The pressure that gives LaMnSbO (P4/nmm) a chosen density

Calculations with PET-OMat-S, run in UPET, were used to find the pressure that brings the density of LaMnSbO (P4/nmm) to 6.0 g/cm³, allowing a deviation of 0.1 g/cm³. Calculations for this entry are available only at 0, 2, 4 and 6 GPa.

At 2 GPa, the starting point, the calculation yields 6.2 g/cm³. Given that pressure raises the density, a result that is too high calls for a move toward 0 GPa. The run there gives 6.0 g/cm³. The value is close enough to the target of 6.0 g/cm³, which ends the search after two runs.